**Finding a target volume per atom within crystals that contain caesium**

The question is which of 9 crystals that contain caesium reaches a volume per atom of 37.800 Å³, within 0.800 Å³. I compute the candidates one by one with r2SCAN in VASP.

The mean atomic mass of each candidate is already known and is listed below.

```
candidate    structure  mean atomic mass (u)
CsKCdSe2         P-4m2                 88.47
CsRbAgBiCl6      F-43m                 74.79
CsSnIBrCl         Pmm2                 98.77
Cs3BiAs2F18        P-3                 45.81
CsHg4As3        P4/mmm                145.00
CsTlF3           Fm-3m                 78.86
CsKNb2O6        P4/mmm                 45.38
Cs2GePbO4           C2                 76.21
CsRbBr2O6          R3m                 47.42
```

My choice was guided by earlier results for crystals that contain caesium. In these, a higher mean atomic mass mostly comes with a larger volume per atom. I start with CsKNb2O6, whose volume per atom comes out at 13.390 Å³. That is too low, so I take a crystal with a higher mean atomic mass next: CsSnIBrCl, with 98.77 u. It gives 41.875 Å³. From a straight line through the last two points, the target should lie at a mean atomic mass of about 91.13 u. Among the remaining crystals, CsKCdSe2 at 88.47 u is closest. It gives 35.554 Å³. The search ends here with no match. Judging by what I have computed and by the rule I followed, the mean atomic mass should lie between 88.47 u and 98.77 u. Among the candidates I have not yet tried, none lies there. Of all the crystals I did compute, CsKCdSe2 came closest, with 35.554 Å³.